The question is which of 15 tantalum-doped crystals has a substitution energy of -0.89 eV, within 0.10 eV. The substitution energy is calculated with PET-OMAD-S in UPET 0.3.1, for one candidate at a time.

The following table collects known values. It lists the distance to the site's neighbours of each candidate, as found in earlier calculations.

| candidate | crystal structure | defect | mean distance to neighbours (Å) |
|---|---|---|---|
| WSi2 | I4/mmm | Ta-doped, −3.6% biaxial strain in the (001) plane, cell of 27 atoms | 2.59 |
| Rh3W | P6_3/mmc | Ta-doped, cell of 24 atoms | 2.72 |
| Ba2MgWO6 | Fm-3m | Ta-doped, cell of 40 atoms | 1.99 |
| Zr5Ge3 | P6_3/mcm | Ta-doped, cell of 32 atoms | 3.19 |
| Zr4HfN4 | I4/m | Ta-doped, cell of 36 atoms | 2.22 |
| Zr2NbC2N | P-3m1 | Ta-doped, cell of 24 atoms | 2.24 |
| W3MoO12 | Pmm2 | Ta-doped, cell of 32 atoms | 1.93 |
| TiNbAl2Ru4 | R-3m | Ta-doped, cell of 32 atoms | 2.63 |
| IrWO4 | Cmmm | Ta-doped, cell of 24 atoms | 2.00 |
| ZrHfN2 | P4/mmm | Ta-doped, cell of 32 atoms | 2.26 |
| Nb3Al | Pm-3n | Ta-doped, cell of 32 atoms | 2.99 |
| Hf | hcp | Ta-doped, cell of 36 atoms | 3.09 |
| TiNbCN | P4/mmm | Ta-doped, cell of 32 atoms | 2.16 |
| HfWO5 | Pmma | Ta-doped, cell of 28 atoms | 1.96 |
| V3Pt | Pm-3n | Ta-doped, cell of 32 atoms | 2.80 |

The choice is guided by earlier results. For tantalum-doped crystals, those with a larger distance to the site's neighbours mostly show a higher substitution energy.

The search begins with Ta-doped TiNbAl2Ru4, which gives -0.27 eV. Since this is too high, Ta-doped ZrHfN2 is chosen next. Its distance to the site's neighbours, 2.26 Å, is smaller. It gives 1.66 eV. This is further from the target than before, although the rule of thumb said otherwise. The case of Ta-doped ZrHfN2 shows that the distance to the site's neighbours is not all that counts. The search goes on. Since the value exceeds the target, we choose a smaller distance to the site's neighbours: Ta-doped W3MoO12 (1.93 Å), which gives -0.93 eV. The value is close enough to -0.89 eV. This crystal is therefore the answer.